### Zn (hcp): volume per atom against biaxial strain in the (0001) plane

Aim: find the biaxial strain in the (0001) plane at which Zn (hcp) has a volume per atom of 13.19 Å³, within 0.02 Å³, using PBEsol+D3(BJ) in VASP 6.6.1. We can run at -1.2, 0, +1.2 and +2.4 % only.

Starting at 0 % gives 13.38 Å³.

Stretching a crystal usually gives it more volume. With the current value too high, the next setting is -1.2 %, which yields 13.19 Å³.

The target, 13.19 Å³, is reached within tolerance, so the search ends here after two runs.